**Choice of biaxial strain in the (0001) plane for a target density in TaMo3Se8 (P-6m2)**

The biaxial strain in the (0001) plane at which the density of TaMo3Se8 (P-6m2) equals 7.80 g/cm³, to within 0.02 g/cm³, is found by calculations in tblite with GFN1-xTB. Runs can be carried out at -1.6, -0.8, 0, +0.8 and +1.6 % and at no other setting.

At +0.8 %, the first run yields 7.58 g/cm³.

The value so far is too low. Since stretching a crystal usually lowers its density, the next run uses −0.8 %. It gives 7.79 g/cm³.

The deviation from the target 7.80 g/cm³ is within the tolerance. The search ends here.